Our target is a density of 8.497 g/cm³, within 0.200 g/cm³, among 10 crystals of space group Pm-3n. The density is calculated one crystal at a time with PBE in the unnamed plane-wave code. Here are the candidates with their known mean atomic mass:

```json
[
  {"candidate": "Y", "mean atomic mass (u)": 88.91},
  {"candidate": "SnO3", "mean atomic mass (u)": 41.68},
  {"candidate": "AlN", "mean atomic mass (u)": 20.49},
  {"candidate": "PtRu3", "mean atomic mass (u)": 124.57},
  {"candidate": "Mn", "mean atomic mass (u)": 54.94},
  {"candidate": "BN", "mean atomic mass (u)": 12.41},
  {"candidate": "Cd", "mean atomic mass (u)": 112.41},
  {"candidate": "GaN", "mean atomic mass (u)": 41.87},
  {"candidate": "As", "mean atomic mass (u)": 74.92},
  {"candidate": "In", "mean atomic mass (u)": 114.82}
]
```

Earlier results for crystals of space group Pm-3n show that those with a higher mean atomic mass mostly have a higher density. We use this to guide the choice. Starting with SnO3, we get 7.372 g/cm³. Below the target, so we choose Mn, whose mean atomic mass of 54.94 u is higher, and obtain 8.448 g/cm³. So this is the crystal we wanted, and the search ends here.